## Candidate selection for a required minimum direct gap among crystals that contain magnesium

The task is to find which of 15 crystals that contain magnesium has a minimum direct gap of 3.222 eV, to within 0.200 eV. The minimum direct gap is calculated for one candidate at a time with PBEsol in Quantum ESPRESSO 7.5. Structural relaxation was carried out separately, with PBE, prior to these calculations. Each candidate's mean atomic mass is known in advance, as shown here.

```
candidate            mean atomic mass (u)
MgZrF6 (Fm-3m)                      28.69
MgCdTeS (R3m)                       74.09
MgO (wurtzite)                      20.15
MgZnCdSe3 (P3m1)                    73.17
SrMgH4 (Cmc2_1)                     19.33
Mg2ZrHfO6 (P4/mmm)                  41.43
Li2Mg2Pb2O5 (P-3m1)                 50.63
BaMgC2O6 (R-3c)                     28.17
MgZnSn2O6 (R3)                      42.31
Mg2HfGeO6 (R3)                      39.57
MgO (Pm-3n)                         20.15
MgZn5O6 (P-4m2)                     37.27
CaMgF4 (Cmc2_1)                     23.40
CaMgAsI (Pmm2)                      66.55
Mg6Se5S (P3m1)                      47.73
```

In crystals that contain magnesium, earlier calculations show the minimum direct gap tending to be smaller when the mean atomic mass is higher. Candidates are chosen with this in mind. CaMgAsI was calculated first and gives 1.268 eV. This is below the target, so a crystal with a lower mean atomic mass was chosen next: Mg6Se5S, whose mean atomic mass is 47.73 u. It gives 2.499 eV. The last two results, joined by a straight line, point to a mean atomic mass of about 36.68 u. MgZn5O6, with 37.27 u, is the closest remaining candidate and gives 0.872 eV. Contrary to the rule of thumb, MgZn5O6 took the value further from the target, which shows that more than the mean atomic mass is involved. Next comes SrMgH4, chosen for its lower mean atomic mass of 19.33 u because the last result was too low, and it yields 3.072 eV. This crystal fits the target, and the search stops here.